The task is to find, among 14 crystals that contain indium, one with a shear modulus of 112.23 GPa ± 4.00 GPa. The candidates are calculated one after another with PET-OMat-S in UPET 0.3.1. The table below gives the volume per atom of every candidate, taken from earlier calculations.

<table>
<tr><th>candidate</th><th>volume per atom (Å³)</th></tr>
<tr><td>Sc7InN8 (C2/m)</td><td>11.7</td></tr>
<tr><td>Sc6InN7 (R-3m)</td><td>11.7</td></tr>
<tr><td>Al3Ga4InSb4As4 (Pm)</td><td>27.5</td></tr>
<tr><td>YSc2InN4 (P1)</td><td>12.7</td></tr>
<tr><td>Sc2AlInN4 (Cm)</td><td>11.2</td></tr>
<tr><td>Zr4In2CN (P-3m1)</td><td>18.1</td></tr>
<tr><td>AlGa2In2P5 (R3m)</td><td>23.0</td></tr>
<tr><td>GaInAsP (Pmm2)</td><td>25.1</td></tr>
<tr><td>Al4GaInB2P8 (Pm)</td><td>18.9</td></tr>
<tr><td>GaIn2Sb2P (P3m1)</td><td>30.9</td></tr>
<tr><td>Sc2AlIn2N5 (C2/m)</td><td>11.6</td></tr>
<tr><td>Al3GaIn2As6 (P3m1)</td><td>25.5</td></tr>
<tr><td>Al3In3P2N4 (Cm)</td><td>15.9</td></tr>
<tr><td>Al2GaIn5As8 (Pm)</td><td>27.2</td></tr>
</table>

For crystals that contain indium, earlier results suggest that a larger volume per atom usually comes with a lower shear modulus, so the choice follows that trend.

The first candidate is Sc2AlInN4. Its shear modulus comes out as 119.38 GPa. Since the value exceeds the target, we turn to a crystal with a larger volume per atom, YSc2InN4 (12.7 Å³). Its result is 110.77 GPa. Since this value is within the tolerance of the target, the crystal is the one sought, found after two runs.